# Search for a specified electron affinity among films with (010) faces

Among 8 films with (010) faces, a crystal with an electron affinity of 3.29 eV within 0.04 eV is sought. The electron affinity is obtained for one candidate after another from PBEsol calculations in GPAW.

Values of the band gap from earlier calculations are available for all candidates and are tabulated below.

| candidate | crystal structure | film | band gap (eV) |
|---|---|---|---|
| LaTaO4(010) | Cmc2_1 | 7.3 Å | 3.2 |
| CuBiS2(010) | Pnma | 7.8 Å | 0.5 |
| AlGa4SbAs4(010) | Cm | 8.1 Å | 0.9 |
| Ge3Sn2Te3Se2(010) | Cm | 6.3 Å | 0.2 |
| Pb2TeSe(010) | – | 8 Å, Se at the surface | 0.4 |
| AlGa2As3(010) | Cmc2_1 | 10.4 Å | 1.1 |
| TaNbO5(010) | Cm | 7.7 Å | 2.4 |
| Na3AlGeSe(010) | Ima2 | 6.9 Å | 0.6 |

Among films with (010) faces, a larger band gap has in earlier results mostly gone with a smaller electron affinity. The choice of candidates is guided accordingly.

The first candidate is AlGa4SbAs4(010), whose electron affinity comes out as 4.09 eV. Since the result exceeds the target, the next candidate should have a larger band gap. This is TaNbO5(010) (2.4 eV), which gives 4.10 eV. Contrary to the rule of thumb, the result for TaNbO5(010) is further from the target than before. This shows that the band gap is not all that matters, and the search goes on. To lower the result, the next crystal has a larger band gap: LaTaO4(010), at 3.2 eV. Its calculation gives 3.26 eV. This crystal matches the target of 3.29 eV within the tolerance. The search ends after three runs.